You wanted to know at which strain along [100] under uniaxial stress KInSeO (Pmm2) has a density of 4.174 g/cm³, to within 0.005 g/cm³. I ran LDA in SIESTA 5.4.2 at several settings to find out. Runs are possible at -2.4, -1.2, 0, +1.2 and +2.4 % and at no setting in between.

First I tried 0 % and got 4.189 g/cm³.

With the current value too high, and given that stretching a crystal usually lowers its density, the sensible next step was +1.2 %. It produced 4.162 g/cm³.

Neither of the adjacent settings 0 % and +1.2 % gets within the tolerance, although 4.174 g/cm³ lies between what they give. The best of them is +1.2 %, with 4.162 g/cm³. By linear interpolation the target would be reached at about +0.7 %, which is not one of the available settings.